The task is to find, among 10 point defects in crystals that contain germanium, a crystal whose defect formation energy is 8.2 eV within 0.5 eV. The calculations use PBEsol in Quantum ESPRESSO. They are done one candidate at a time.

The following table lists the outward shift of the neighbours of the candidates. All values come from earlier calculations.

| candidate | crystal structure | defect | mean outward shift of neighbours (Å) |
|---|---|---|---|
| GeSnO4 | Pnc2 | Ge vacancy, cell of 23 atoms | 0.095 |
| Sc2GeTe3Se | – | Te vacancy (site 2 of 3), sheet, cell of 27 atoms | -0.052 |
| Si9Ge3N16 | P1 | Si vacancy (site 7 of 9), cell of 27 atoms | 0.125 |
| Ti4Pt4SiGe3 | Amm2 | Ge vacancy (site 2 of 2), cell of 23 atoms | 0.030 |
| V6HgGe | Pm-3 | Ge-on-Hg antisite, cell of 32 atoms | -0.073 |
| Si3Ge3N8 | R3 | Ge vacancy, cell of 27 atoms | 0.001 |
| Ge3Sn3N8 | Pm | Ge vacancy (site 2 of 3), cell of 27 atoms | 0.293 |
| Ge2SiN4 | Pm | N vacancy (site 6 of 8), cell of 27 atoms | -0.101 |
| Si5Ge2 | R-3m | Ge-on-Si antisite (site 2 of 5), cell of 42 atoms | 0.039 |
| Si3GeO8 | C2/m | O vacancy (site 3 of 3), cell of 35 atoms | -0.140 |

We know something from earlier results. In point defects in crystals that contain germanium, the defect formation energy is mostly higher when the outward shift of the neighbours is larger. The search uses this. The search begins with the Ge vacancy in GeSnO4, which gives 11.5 eV. Above the target, so we move to a smaller outward shift of the neighbours. The Ge vacancy in Si3Ge3N8 (0.001 Å) yields 8.5 eV. That crystal meets the target of 8.2 eV. The search ends after two runs.